The target is a volume per atom of 10.09 Å³ for LiC (Immm), within 0.08 Å³, and the setting to be found is the pressure. All runs use PBEsol in GPAW 26.7.0. Calculations can be run only at the following settings: 0, 2, 4 and 8 GPa.

At 4 GPa, the first calculation gives 10.69 Å³. So far the result is too high. It is known that pressure lowers the volume per atom, and this points to 8 GPa as the next setting. That run gives 10.05 Å³. This meets the tolerance, and no further runs are needed. If one interpolates between the runs, the 10.09 Å³ mark would be hit at roughly 7.75 GPa.